**Searching among crystals of four elements for a chosen effective hole mass**

Task: among 15 crystals of four elements, locate one whose effective hole mass lies within 0.07 mₑ of 3.33 mₑ. Each candidate gets its own r2SCAN calculation in VASP. Below, the table gives each candidate with its band gap from earlier calculations.

| candidate | band gap (eV) |
|---|---|
| Sc2TaNbO8 (I-4) | 3.8 |
| Si6GeSnO16 (C2) | 4.7 |
| Li2AgPSe4 (I-42m) | 1.6 |
| Y2Sc2InN5 (Immm) | 1.0 |
| SiGe2SnO8 (Pmm2) | 2.6 |
| AlGa2InSb4 (Cm) | 0.5 |
| HfSiGe2O8 (Pm) | 2.5 |
| LaY5Nb2O14 (C2/m) | 3.4 |
| HfTiGe2O8 (C2/m) | 2.0 |
| TaInSn2O6 (Fm-3m) | 2.3 |
| AlCd2CuSe4 (I-4) | 0.9 |
| MgZnCd2O4 (Amm2) | 1.0 |
| GaAu2BiO4 (P-3m1) | 0.6 |
| GaInAg2Se4 (P222_1) | 0.6 |
| Lu2ScInN4 (I-4m2) | 1.1 |

For crystals of four elements, earlier results link a larger band gap to a larger effective hole mass in most cases. That guides which candidate comes next.

We start with Y2Sc2InN5 and get 0.44 mₑ. Since the value is too low, we try Si6GeSnO16, which has a larger band gap (4.7 eV). Result: 3.37 mₑ. The result meets the target of 3.33 mₑ, so this crystal is the answer.